Which of 10 crystals that contain nitrogen has a band gap of 1.02 eV, within 0.06 eV? We compute the band gap one candidate at a time with LDA in the unnamed plane-wave code.

Each candidate's volume per atom, from earlier calculations:

```
candidate  structure  volume per atom (Å³)
SiN2           I-42d                  16.2
HfN        NiAs type                  11.2
BN         rock salt                   5.2
BN                Cm                   8.6
Hf3N2           R-3m                  13.3
B2SbN          P-6m2                  16.4
Ga3AlN4        P-43m                  10.8
C3N4             R3m                   8.5
GdN          WC type                  14.7
Ta4N5           I4/m                  10.8
```

For crystals that contain nitrogen, earlier results mostly pair a larger volume per atom with a smaller band gap, and this guides the search. First up is SiN2: 0.00 eV. Too low. Next is HfN, with the smaller volume per atom of 11.2 Å³, giving 0.00 eV. Since the value is too low, we pick C3N4 with its smaller volume per atom (8.5 Å³) and obtain 1.04 eV. The result is within tolerance, so this is the crystal sought, and the search ends after three runs.